Our task concerns SiGe2SnO8 (C2/m). We look for the biaxial strain in the (001) plane at which its band gap is 3.23 eV, within 0.06 eV. The calculations use r2SCAN+D3(BJ) and run in the unnamed code. The crystal structures were relaxed before these calculations. This was done with another method, LDA. Keep in mind that only a few settings are available. They are -3, -1.5, 0, +1.5 and +3 %.

Our starting point is -3 %. There the calculation gives 3.59 eV. The first run sat at one end of the range of settings, and its result came out too high. That leaves settings on one side only. The next run, at -1.5 %, gives 3.26 eV. This result is within the tolerance. No more runs are needed.